To find a crystal among 14 crystals that contain lead with a mean nearest-neighbour distance of 2.1818 Å, within 0.0400 Å, the candidates were calculated one by one with r2SCAN, using VASP 6.6.1. The search made use of the mean atomic mass, known for every candidate, as listed in the following table.

```
candidate   structure  mean atomic mass (u)
Si2PbN4        P2_1/m                 45.63
CdPbO3           R-3c                 73.52
Cd4PbSe5         C2/m                105.17
Si2SnPbC2        Imm2                 67.68
Sr2HfPbO6      P4/mmm                 65.69
Ag2PbO2          C2/c                 90.99
Zr3SnPb2O9      P-3m1                 63.38
Cd3PbTe4          R3m                131.85
Ge4PbS5        I4/mmm                 65.80
CdPb2Te2Se       I4mm                143.50
BaSnPbO4       Cmc2_1                 75.32
LaAlPb         I4_1md                124.36
Ge2PbTe3        P-3m1                122.54
SnPb5TeSe5       P3m1                139.76
```

In selecting candidates, I relied on the trend found earlier for crystals that contain lead: those with a higher mean atomic mass mostly showed a larger mean nearest-neighbour distance. The search began with LaAlPb, which gave 2.9333 Å. The result was too high. A candidate with a lower mean atomic mass was therefore chosen, Si2SnPbC2 at 67.68 u, and it gave 2.2390 Å. A straight line through the last two results gave about 63.01 u for the mean atomic mass at the target. The candidate left closest to this was Zr3SnPb2O9, at 63.38 u, and it gave 2.1933 Å. It was thus the crystal the search had aimed at, and no further candidates were examined.